## Looking for a target volume per atom among crystals that contain barium

We are looking for a crystal among 10 crystals that contain barium with a volume per atom of 27.209 Å³, give or take 0.600 Å³. Each candidate is calculated in turn with PBE in GPAW.

We already have the mean atomic mass for each candidate, so we list it here:

| candidate | structure | mean atomic mass (u) |
|---|---|---|
| Ba3MgZn2B3O9F3 | R3 | 38 |
| Ba3CaNb2O9 | P-3m1 | 52 |
| Ba2AgAuBi2 | P-3m1 | 166 |
| Ba3SrTaNbO9 | P3m1 | 61 |
| Ba2TiSnO6 | Amm2 | 54 |
| BaSrCd4As4 | C2/m | 97 |
| Ba2VMoO6 | P4/mmm | 52 |
| BaCd2SeC | P3m1 | 91 |
| BaWO4 | I4_1/a | 64 |
| BaSrIn6 | Fm-3m | 114 |

Among crystals that contain barium, a higher mean atomic mass has mostly gone together with a larger volume per atom in earlier results, which helps guide the choice here.

Our first calculation is for Ba3CaNb2O9. The result is 15.070 Å³. That is too low, so we pick a crystal with a higher mean atomic mass next: BaSrIn6, whose mean atomic mass is 114 u. It gives 30.195 Å³. Drawing a straight line through the last two points, the target should be near a mean atomic mass of 102 u. We take BaSrCd4As4 (97 u), the nearest one left, and get 27.370 Å³. The result falls inside the tolerance, so this crystal is the one we were after.